Question: at which biaxial strain in the (0001) plane does the minimum direct gap of WS2 (P6_3/mmc) reach 1.73 eV, within 0.02 eV? Calculations with PBE+D3(BJ) in VASP 6.6.1 answer it. Runs are possible only at the following settings: -0.8, 0, +0.8 and +1.6 %.

Starting at 0 %, the result is 1.83 eV. Since the value is too high and the direction is not yet known, the next run is at -0.8 %. It gives 1.95 eV. The last two runs give a linear estimate of about +0.67 %. At +0.8 %, the nearest available setting, the result is 1.73 eV. The target 1.73 eV is met within the tolerance, and the search ends.